The task is to find, among 11 crystals that contain sulfur, a crystal whose bulk modulus is 91.6 GPa within 3.0 GPa. We use PET-OMat-S in UPET 0.3.1 and calculate one candidate after the other.

The following table shows the mean nearest-neighbour distance for all candidates, known from earlier calculations.

```json
[
  {"candidate": "Al3Fe3S4O4", "structure": "R3m", "mean nearest-neighbour distance (Å)": 2.0422},
  {"candidate": "BeS", "structure": "zinc blende", "mean nearest-neighbour distance (Å)": 2.1120},
  {"candidate": "Li6Sb2SeS5", "structure": "P1", "mean nearest-neighbour distance (Å)": 2.4878},
  {"candidate": "CuPb2S3", "structure": "P-6", "mean nearest-neighbour distance (Å)": 2.4143},
  {"candidate": "Mg5SeS4", "structure": "R3m", "mean nearest-neighbour distance (Å)": 2.4765},
  {"candidate": "Sr2MnS4", "structure": "I4/mmm", "mean nearest-neighbour distance (Å)": 2.5262},
  {"candidate": "Be4CdSe3S2", "structure": "I-4m2", "mean nearest-neighbour distance (Å)": 2.2344},
  {"candidate": "YS", "structure": "rock salt", "mean nearest-neighbour distance (Å)": 2.7632},
  {"candidate": "Cs3RbGa4S8", "structure": "C2", "mean nearest-neighbour distance (Å)": 2.6507},
  {"candidate": "Cu6SeS5", "structure": "Cm", "mean nearest-neighbour distance (Å)": 2.2326},
  {"candidate": "Sc3BePS4", "structure": "P-43m", "mean nearest-neighbour distance (Å)": 2.3037}
]
```

Earlier results tell us something useful here: among crystals that contain sulfur, the bulk modulus is mostly lower when the mean nearest-neighbour distance is larger. The choice of candidates follows this trend.

For Cu6SeS5, our first candidate, the calculation gives 78.2 GPa. The result is below the target. We therefore pick a crystal with a smaller mean nearest-neighbour distance, BeS (2.1120 Å), and get 92.9 GPa. That meets the target of 91.6 GPa within the tolerance, so this is the crystal we wanted.